**Finding the right pressure for a target lattice parameter a of In4Te2SeS (Fmm2)**

At what pressure is the lattice parameter a of In4Te2SeS (Fmm2) equal to 6.833 Å, within 0.005 Å? We settle this with PET-OMAD-S calculations in UPET. In this set of calculations, runs are possible at 0, 1, 2 and 4 GPa and nowhere in between.

A first run at 0 GPa comes out at 6.906 Å. The current value is too high. From physics, pressure usually shortens the lattice parameters, so the search moves on to 1 GPa. The result is 6.861 Å. The last two runs, joined by a straight line, point to roughly 1.6 GPa. We take 2 GPa, the nearest option, which gives 6.836 Å. That is within the tolerance, so the search ends here after three runs.